We determine at what number of layers the electron affinity of HfSeS (P3m1) comes to 5.11 eV within a tolerance of 0.01 eV. The calculations are carried out with PBE+D3(BJ) in VASP 6.6.1. Within the present set of calculations, the setting can take only the values 1, 2, 3 and 5 layers, and values in between are not accessible.

A first calculation at 2 layers gives a value of 5.06 eV. Because the value is too low and the direction of the change is not yet known, a second calculation is carried out at 5 layers, giving 5.11 eV. The result therefore agrees with the target of 5.11 eV within the tolerance, and no further runs are needed.